The band gap of SiSnC2 (P3m1) depends on the biaxial strain in the (0001) plane, and GLLB-SC runs in GPAW are used to find where it reaches 2.300 eV, within 0.008 eV. These calculations start from structures relaxed with another method, PBE. Runs are available only at the following settings: -1.5, -1, -0.5 and 0 %.

A first calculation at 0 % gives 2.337 eV. With the first run at an end of the range and its value too high, only one direction is left to explore. The workflow continues with -0.5 %: 2.295 eV. The result matches the target 2.300 eV within the tolerance, so no further runs are needed. An interpolation between the runs puts the exact target of 2.300 eV near -0.440 %.